Calculations with vdW-DF-cx in SIESTA were used to find the biaxial strain in the (001) plane at which the density of InWO4 (Cmmm) came to 8.07 g/cm³, to within 0.01 g/cm³. Runs were available for 0, +1, +2 and +3 %, and only for these.

Starting at 0 %, the calculation returned 8.16 g/cm³. +2 % was run next and gave 7.98 g/cm³. It lay on the side indicated by physics, since stretching a crystal usually lowers its density and the value so far had been too high. From the last two runs, a linear estimate placed the target near +1.0 %. Since +1 % was the closest available setting, it was used, giving 8.07 g/cm³. The search ended here, since the result was within the tolerance.